Calculations with PBE in CP2K 2026.2 determine the biaxial strain in the (0001) plane that brings the volume per atom of CsMgCl3 (P6_3/mmc) to 30.5 Å³ within 0.1 Å³. Of all settings, only -0.5, 0, +0.5 and +1 % can be used for runs.

At 0 %: 30.7 Å³. Current value: too high. Because stretching a crystal usually gives it more volume, the search moves to −0.5 % and obtains 30.4 Å³. The search is complete after two runs, as this result lies within tolerance. Interpolation between runs puts exactly 30.5 Å³ at about −0.333 %.